Among 14 crystals that contain cobalt, we look for one with a mean nearest-neighbour distance of 2.3613 Å within 0.0090 Å, calculating the mean nearest-neighbour distance with PBEsol in the unnamed plane-wave code for one candidate at a time. The table below lists the known mean atomic mass of every candidate.

```
candidate,mean atomic mass (u)
CoNiPd4Sn2 (Pmmm),97.59
NbCoRu (Imma),84.30
FeCo4Ni4 (I4/mmm),58.48
CoPd (Pmmm),82.68
CoRu2Sn (Pm-3m),94.95
HfCo2 (cubic Laves),98.79
Co5Ir5Ru2 (P3m1),121.49
AlCo (P2_13),42.96
Ga2CoCu (Heusler),65.48
Ti4Co5Ni (P4/mmm),54.48
Ti2TaAl3Co6 (Pmm2),59.27
HfCo3 (R-3m),88.82
HfTiCo2Sb2 (R3m),97.96
Sc4CoIr7 (C2/m),132.02
```

Among crystals that contain cobalt, a higher mean atomic mass mostly goes with a larger mean nearest-neighbour distance, according to earlier results. The search uses this to pick the next candidate.

Our first calculation, for Co5Ir5Ru2, gives a mean nearest-neighbour distance of 2.5260 Å.

To bring the result down, we take a crystal with a lower mean atomic mass, namely Ga2CoCu at 65.48 u. Its result is 2.5109 Å.

The result is too high. A lower mean atomic mass points to Ti4Co5Ni, with 54.48 u, and the calculation gives 2.4836 Å.

This is too high, so we turn to a crystal with a lower mean atomic mass: AlCo, with 42.96 u, which gives 2.3585 Å.

This crystal is the one the search looks for, so it ends here.